The target is a Fermi velocity of 6.949 ×10⁵ m/s for Ru (fcc), within 0.010 ×10⁵ m/s. The setting to vary is biaxial strain in the (111) plane. Each run uses rSCAN in VASP. The settings at which a calculation may be performed are restricted to -1, -0.5, 0, +0.5 and +1 %.

Start at -1 %. The result is 7.183 ×10⁵ m/s. The first run used a setting at one end of the range. Its result was too high. Only settings on one side remain. The next run uses 0 %. It gives 7.083 ×10⁵ m/s. The last two runs give a straight line. That line hits the target at roughly +1.34 %. So the next run is at +1 %. It yields 6.944 ×10⁵ m/s. The result 6.944 ×10⁵ m/s at +1 % is close enough to 6.949 ×10⁵ m/s. It took three runs to get there.

Here are all the runs described above. They are listed in the order they were made.

| strain (%) | mean Fermi velocity (×10⁵ m/s) |
|---|---|
| -1 | 7.183 |
| 0 | 7.083 |
| 1 | 6.944 |